At which biaxial strain in the (110) plane does the strain normal to the plane of GeO2 (Fd-3m) reach −1.1 %, within 0.2 %? This is determined by calculations with rigid-ion Morse in LAMMPS. No settings other than -2, -1, +1 and +2 % were considered in the calculations.

The first run, at −2 %, gives 2.1 %.

The next run used −1 %, which gave 1.0 %. This setting was chosen on the side indicated by physics, since a crystal that is stretched in a plane usually gets thinner across it and the preceding value was too high.

The last two runs, joined by a straight line, place the target at about +0.9 %. At +1 %, the nearest setting available, −1.0 % is obtained.

The target −1.1 % is thereby reached within the tolerance, and no further runs were made.

All runs described above are listed in the table below, in the order in which they were carried out.

```
strain (%),normal strain (%)
-2,2.1
-1,1.0
1,-1.0
```